Finding the share of Mg replaced by Zn at which MgF2 (P4_2/mnm) reaches a target band gap

At which share of Mg replaced by Zn does the band gap of MgF2 (P4_2/mnm) reach 9.324 eV, within 0.200 eV? This question is answered by calculations with HSE06@PBE in GPAW. Before the present calculations, all structures were relaxed with r2SCAN. The setup permits calculations at 0, 25, 50, 75 and 100 %, and no other values can be chosen.

Starting at 75 %, the value comes out as 6.638 eV.

This lies below the target. A second run at 100 % is needed to establish the direction, and it gives 6.091 eV.

The value moved away from the target. The search therefore turns to 50 %, on the other side, which gives 7.285 eV.

The result approached the target but did not reach it. The next run, at 25 %, gives 8.146 eV.

The last step went in the right direction but not far enough, so the next run is made further on, at 0 %. It gives 9.374 eV.

The result falls within the tolerance, and the search stops after five runs.